### A screen of crystals that contain barium for a chosen formation energy

Which of 10 crystals that contain barium has a formation energy of −3.064 eV/atom, within 0.100 eV/atom? The formation energy is calculated for one candidate at a time with r2SCAN in VASP.

As a guide, the known values of the mean atomic mass are listed below for each candidate.

| candidate | structure | mean atomic mass (u) |
|---|---|---|
| BaAg2GeSe2S2 | Fmm2 | 81 |
| BaSr2Fe3O9 | P-3m1 | 42 |
| BaSrIn6 | Fm-3m | 114 |
| BaSrScSbO6 | R3 | 49 |
| Ba2YTaO6 | P4/mmm | 64 |
| Ba3ZrSn2O9 | P4/mmm | 59 |
| Ba3Ta2NiO9 | P-3m1 | 65 |
| BaCuO2 | Cmcm | 58 |
| BaLiF3 | cubic perovskite | 40 |
| BaPdS3 | P6_3/mmc | 68 |

Among crystals that contain barium, a higher mean atomic mass has mostly gone together with a higher formation energy in earlier results, and the choice of candidates is guided by this. A first calculation for BaLiF3 yields −3.836 eV/atom. With the result below the target, we continue with BaCuO2, whose mean atomic mass is higher at 58 u. It gives −1.884 eV/atom. From the last two results, a linear estimate suggests a mean atomic mass of about 47 u. We therefore calculate BaSrScSbO6, whose mean atomic mass of 49 u is the closest left, and obtain −3.002 eV/atom. With this result, the crystal sought has been found, after three runs in total.